The question is which of 12 crystals that contain copper has a mean nearest-neighbour distance of 2.2824 Å, within 0.0200 Å. We calculate the mean nearest-neighbour distance for one candidate at a time, with SevenNet-l3i5 in SevenNet. Before the search, the mean atomic mass of each candidate is available. The values are these:

\begin{tabular}{lrr}
\hline
candidate & structure & mean atomic mass (u) \\
\hline
Mn2AlInCd2Cu2 & P4mm & 75.4 \\
InCuF4 & Cmmm & 42.4 \\
ZnCu2GeSe2S2 & Fmm2 & 60.9 \\
Sr4Cu4Se2SOF4 & I4mm & 55.4 \\
GaCuSe2 & I-42d & 72.8 \\
NiCu2SnS4 & I-4 & 54.1 \\
Ba2YCu3O8 & P4/mmm & 48.7 \\
LiCuCl2 & P4/mmm & 35.3 \\
Cu4Pt & Immm & 89.9 \\
Al8Ni5Cu2Ir & Cmmm & 51.8 \\
CuAg2PdSn2 & Immm & 103.9 \\
Cu2Te & Imm2 & 84.9 \\
\hline
\end{tabular}

For crystals that contain copper, earlier results indicate that the mean nearest-neighbour distance is mostly larger when the mean atomic mass is higher. The next candidate is chosen with this in mind.

The first calculation, for GaCuSe2, gives 2.4390 Å.

The value exceeds the target. A candidate with a lower mean atomic mass is Sr4Cu4Se2SOF4 (55.4 u), and its result is 2.3994 Å.

Since we are above the target, we move to a lower mean atomic mass. InCuF4, at 42.4 u, gives 2.1386 Å.

The last two results, on a straight line, point to a mean atomic mass of roughly 49.6 u. Among those left, Ba2YCu3O8 is closest (48.7 u). Result: 2.1328 Å.

Ba2YCu3O8 does not follow the rule of thumb: its result lies further from the target. This shows that the mean atomic mass is not all that matters. The search continues. We are below the target and go to a higher mean atomic mass: the calculation for NiCu2SnS4, with a mean atomic mass of 54.1 u, yields 2.2821 Å.

This crystal is therefore the one we were looking for, and the search ends after five runs.